### Selection of a crystal by minimum direct gap from crystals of space group C2/m that contain oxygen

To find which of 9 crystals of space group C2/m that contain oxygen reaches a minimum direct gap of 2.297 eV to within 0.200 eV, candidates were calculated in turn using HSE06@PBE as implemented in GPAW 26.7.0. The underlying structures are those obtained from an earlier relaxation with PBE. The candidates are listed below together with their known mean atomic masses.

```
candidate   mean atomic mass (u)
Mg3Zn2O5                    28.4
Al2Ga2SiO8                  26.9
YTaO4                       55.6
Zr3GeO8                     39.5
Ba2SnPbO6                   69.7
Nb2O5                       38.0
LiHf2BiO6                   66.9
NaLi3C2O6                   13.7
Sb4PClO4                    61.7
```

For crystals of space group C2/m that contain oxygen, earlier calculations indicate that the minimum direct gap is mostly smaller where the mean atomic mass is higher. The search made use of this.

A calculation for YTaO4, the first candidate, yields 6.210 eV. This is too high, so a crystal with a higher mean atomic mass is taken next: Ba2SnPbO6, with a mean atomic mass of 69.7 u. It gives 1.002 eV. From the last two results, a linear estimate points to a mean atomic mass of about 66.2 u. Among the crystals not yet calculated, LiHf2BiO6 lies nearest, at 66.9 u, and gives 4.305 eV. The search ended without a match. Taken together, the results and the rule that guided the search place the sought crystal at a mean atomic mass between 66.9 u and 69.7 u, yet none of the remaining candidates falls within that interval. The closest value obtained was that of Ba2SnPbO6, at 1.002 eV.